At which biaxial strain in the (001) plane does CoNiSiGe (P2_1) attain a mean nearest-neighbour distance of 2.369 Å (tolerance 0.001 Å)? This is addressed with PBE calculations performed in VASP. Calculations are available only at the following settings: -1.6, -0.8, 0, +0.8 and +1.6 %.

The first setting, −1.6 %, yields 2.352 Å. The current value is too low. Since stretching a crystal usually moves its atoms apart, the next run uses 0 % and gives 2.369 Å. As this is within tolerance of the target value, no further runs are needed.